The question was at which biaxial strain in the (0001) plane the maximum zone-centre phonon frequency without LO shift of NbN (NiAs type) comes to 654.8 cm⁻¹, within 2.0 cm⁻¹. We answered it with PBE calculations in CP2K 2026.2. The calculations are limited to -2, -1, 0, +1 and +2 %.

We started at +2 % and obtained 623.3 cm⁻¹. The search began at an extreme setting. That run gave a value below the target. All remaining candidates therefore lie on one side. The next run, at 0 %, gives 636.5 cm⁻¹. A linear estimate from the last two runs places the target near -2.8 %. We used the nearest available setting, -2 %, and obtained 653.6 cm⁻¹. This meets the tolerance. In total, the search required three runs.